The task is to identify, among 13 crystals that contain aluminium, a crystal whose mean nearest-neighbour distance equals 2.585 Å within 0.030 Å. Calculations are performed with PET-MAD-S 1.6 in UPET 0.3.1 for one candidate at a time.

The following table lists the mean atomic mass of each candidate, which is already known.

| candidate | structure | mean atomic mass (u) |
|---|---|---|
| AlGa3Sb2As2 | Cm | 78.7 |
| Al2Ga4AsP5 | Cm | 46.9 |
| ScAl2In3N6 | P31m | 44.0 |
| AlIn2BN4 | Pm | 40.4 |
| Al6Cu3IrRu4 | Amm2 | 67.8 |
| AlCdAgTe3 | Cm | 105.0 |
| AlAuPt10P2 | Pmmm | 159.8 |
| Al2GaSb2N | Cm | 63.5 |
| Al2Pt | P4/mmm | 83.0 |
| Y3ScAl4In4N12 | P3m1 | 43.6 |
| Al2GaSbAs2 | P3m1 | 65.9 |
| ZnAl4Ag2Pd | Amm2 | 61.9 |
| Sc3Al3Ga5BN12 | P31m | 31.0 |

Among crystals that contain aluminium, a higher mean atomic mass has in earlier results mostly gone together with a larger mean nearest-neighbour distance. The search uses this to decide which candidate to try.

The calculation for Al2GaSb2N, the first candidate, yields 2.179 Å.

Since the result lies below the target, we turn to a crystal with a higher mean atomic mass, namely AlCdAgTe3 at 105.0 u. It gives 2.675 Å.

From the last two results on a straight line, the target lies at about 97.5 u in mean atomic mass. The run on Al2Pt (83.0 u) gives 2.573 Å.

With this value inside the tolerance, the crystal sought has been found, and the search ends after three runs.